What strain along [001] under uniaxial stress gives Si2GeN4 (Pm) a band gap of 4.063 eV, within 0.010 eV? GFN1-xTB calculations in tblite provide the answer. Calculations are available only at -3, -2, -1 and 0 %.

The first result, at -1 %, is 4.032 eV. The result lies below the target, and one run cannot tell which way to move. Trying -2 % gives 4.089 eV. The search ends without a match. Settings -2 % and -1 % are neighbours whose results enclose 4.063 eV, yet both miss the tolerance. The best available is -2 % (4.089 eV), and interpolating between the two gives about -1.5 %.